I sought the biaxial strain in the (0001) plane at which the density of Al4NiHg (R-3m) reaches 5.958 g/cm³ within 0.008 g/cm³, using PBEsol calculations in GPAW. Calculations can be carried out only at the following settings: -3, -2, -1 and 0 %.

The initial calculation at -3 % resulted in 6.016 g/cm³. Given that stretching a crystal usually lowers its density, and that the value so far was too high, the appropriate next setting was -1 %. At this setting I found 5.904 g/cm³. A linear estimate from the last two runs places the target near -2.0 %. I therefore ran at -2 %, the closest setting available, and obtained 5.958 g/cm³. The result agrees with the target within the tolerance, and the search was complete after three runs.